We calculate the minimum direct gap of 12 crystals of space group I4/mmm one by one with PBEsol in GPAW until one lands within 0.08 eV of 0.78 eV. These calculations use structures previously relaxed with PBE. Each candidate's mean atomic mass is already known and appears below.

| candidate | mean atomic mass (u) |
|---|---|
| Ta2O5 | 63.1 |
| Ca4Sb2O | 60.0 |
| Sr4Sb2O | 87.1 |
| Na2HgO2 | 55.7 |
| CsAuI3 | 142.1 |
| Mg2SiO4 | 20.1 |
| Ba2ZrS4 | 70.6 |
| Ba2SnO4 | 65.3 |
| BaCu2Se2 | 84.5 |
| Zn2SiO4 | 31.8 |
| Sc2SeO2 | 40.2 |
| Cs2HgO2 | 99.7 |

Within crystals of space group I4/mmm, a higher mean atomic mass mostly means a smaller minimum direct gap, as earlier results show. This trend steers the selection.

The search begins with Ba2SnO4. Its minimum direct gap comes out at 2.69 eV.

That is too high, so the next candidate has a higher mean atomic mass: Cs2HgO2, at 99.7 u. It gives 2.08 eV.

The result exceeds the target. We move to a higher mean atomic mass and take CsAuI3 (142.1 u), which yields 0.79 eV.

The result lies within the tolerance, so this is the crystal we look for, found after three runs.